This search looks among 16 crystals of space group Cm for an electronic permittivity of 9.81, within 0.20, calculating one candidate at a time with PBE in the unnamed code. Each candidate's band gap, known from earlier calculations, is given in the following table.

| candidate | band gap (eV) |
|---|---|
| AlBP2 | 1.23 |
| K4Na2Al2AsP3 | 1.37 |
| AlGa3B2P6 | 0.89 |
| ScAl3In2N6 | 1.68 |
| Al3GaB2N6 | 3.95 |
| Sc2AlGaN4 | 1.04 |
| Sc2AlInN4 | 1.33 |
| ScAl2GaB2N6 | 2.75 |
| K4Na2Al2As3P | 1.13 |
| Si2GeSn3C6 | 1.08 |
| Sc3GaB2N6 | 2.37 |
| Na4GeCS6 | 1.27 |
| Zn3CdSeS3 | 1.45 |
| Al2GaB3P6 | 0.57 |
| YSc2Al3N6 | 1.03 |
| Ga3AlN4 | 2.22 |

Among crystals of space group Cm, a larger band gap has mostly gone with a lower electronic permittivity in earlier results. The search uses this as a guide. The search begins with Sc2AlGaN4, which gives 8.69. Al2GaB3P6 follows, as its band gap of 0.57 eV is smaller and the last result was too low. The result is 9.95. Here the result falls within the tolerance, identifying this crystal as the one looked for.